We search 11 crystals of space group R3 for a band gap of 3.61 eV, allowing 0.10 eV. One candidate at a time is calculated with PBE in ABINIT. Before the search, the formation energy of each candidate is known from previous calculations, as listed below.

| candidate | formation energy (eV/atom) |
|---|---|
| GaInO3 | -1.59 |
| Li2ZrMoO6 | -2.44 |
| BaScAlB2O7 | -2.89 |
| AlBi3O6 | -1.48 |
| Li2PbTeO6 | -1.25 |
| Na2TaNbO6 | -2.56 |
| Zr3Si3N8 | -1.09 |
| Zr3Ge3N8 | -0.60 |
| ZrMn2SnO6 | -2.01 |
| ScGaIn2O6 | -2.04 |
| Zr3Sn3N8 | -0.49 |

For crystals of space group R3, earlier results link formation energy and band gap: where the formation energy is higher, the band gap is mostly smaller. This trend guides the choice.

For the first candidate, Zr3Sn3N8, the result is 1.03 eV.

Below the target: the next choice is Li2ZrMoO6, with a lower formation energy of -2.44 eV/atom, giving 2.66 eV.

The value falls short of the target. A crystal with a lower formation energy is next, BaScAlB2O7 with -2.89 eV/atom, and it gives 4.56 eV.

Linear estimate for the formation energy: about -2.67 eV/atom. The nearest remaining candidate, Na2TaNbO6 at -2.56 eV/atom, gives 2.76 eV.

Outcome of the search: no crystal found. The guiding rule, applied to the data collected, narrows the formation energy of the wanted crystal to the range from -2.89 eV/atom to -2.56 eV/atom. No candidate left untried has a formation energy inside it. Closest so far: Na2TaNbO6, at 2.76 eV.